We seek the pressure at which the density of BaTiO3 (cubic perovskite) comes to 5.92 g/cm³, within 0.01 g/cm³. Each run is a calculation with PBE in the unnamed code. Runs are possible at -1, 0, 0.9, 2.1, 4.5, 9, 15, 22.5 and 30 GPa and at no other setting.

Starting at 0 GPa, we obtain 5.96 g/cm³.
The current value is too high. Since pressure raises the density, the setting should move accordingly. The next run uses −1 GPa. Its value is 5.93 g/cm³.
This lies within the tolerance. The search ends here.